# Finding a crystal with a given ionisation energy among films with (110) faces

We have 11 films with (110) faces. We look for one with an ionisation energy of 3.99 eV, within 0.08 eV. Each candidate is calculated separately with PBEsol, using GPAW 26.7.0. We already know the mean nearest-neighbour distance of every candidate from earlier calculations. The values are as follows.

```json
[
  {"candidate": "CdSe(110)", "crystal structure": "zinc blende", "film": "10.7 Å", "mean nearest-neighbour distance (Å)": 2.592},
  {"candidate": "CsF(110)", "crystal structure": "rock salt", "film": "12.8 Å", "mean nearest-neighbour distance (Å)": 2.846},
  {"candidate": "ZnGeP2(110)", "crystal structure": "I-42d", "film": "3.8 Å", "mean nearest-neighbour distance (Å)": 2.260},
  {"candidate": "GeO2(110)", "crystal structure": "rutile", "film": "9.4 Å", "mean nearest-neighbour distance (Å)": 1.860},
  {"candidate": "TiSnS4(110)", "crystal structure": "Imma", "film": "10.0 Å", "mean nearest-neighbour distance (Å)": 2.376},
  {"candidate": "BaSrTe2(110)", "crystal structure": "–", "film": "9 Å, Ba at the surface", "mean nearest-neighbour distance (Å)": 3.289},
  {"candidate": "CsLi2Cl3(110)", "crystal structure": "Cmcm", "film": "14.6 Å", "mean nearest-neighbour distance (Å)": 2.506},
  {"candidate": "BeSe(110)", "crystal structure": "zinc blende", "film": "5.4 Å", "mean nearest-neighbour distance (Å)": 2.175},
  {"candidate": "CsCl(110)", "crystal structure": "rock salt", "film": "4.9 Å", "mean nearest-neighbour distance (Å)": 3.247},
  {"candidate": "InAgS2(110)", "crystal structure": "I-42d", "film": "8.2 Å", "mean nearest-neighbour distance (Å)": 2.431},
  {"candidate": "GeSnSeS(110)", "crystal structure": "Pmc2_1", "film": "11.7 Å", "mean nearest-neighbour distance (Å)": 2.498}
]
```

Earlier results for films with (110) faces show that those with a larger mean nearest-neighbour distance mostly have a lower ionisation energy. We use this to choose the next candidate.

First we calculate CsLi2Cl3(110). This gives 6.96 eV.

This is too high. So we pick a crystal with a larger mean nearest-neighbour distance: CsCl(110), with 3.247 Å. It gives 5.70 eV.

We are too high. A crystal with a larger mean nearest-neighbour distance should help. BaSrTe2(110) has 3.289 Å and gives 3.94 eV.

This crystal is the one we were looking for.